For InS (single layer), runs with PET-OMAD-S+D3(BJ) in UPET were used to locate the strain along the line at right angles to a shortest lattice vector under uniaxial stress that gives a mean nearest-neighbour distance of 2.5105 Å ± 0.0005 Å. Calculations are available only at the following settings: -1.6, -0.8, 0, +0.8 and +1.6 %.

The search begins at 0 %, where the result is 2.5093 Å. As stretching a crystal usually moves its atoms apart, and the value obtained so far was too low, the search continued with +1.6 %. The result was 2.5118 Å. On a straight line through the last two results, the target lies at approximately +0.77 %. At +0.8 %, the closest available setting, the value is 2.5105 Å. The result is close enough to 2.5105 Å, so no further runs are needed. The search took three runs.

The table below summarises the runs described above, listed in the sequence in which they were made.

```
strain (%),mean nearest-neighbour distance (Å)
0,2.5093
1.6,2.5118
0.8,2.5105
```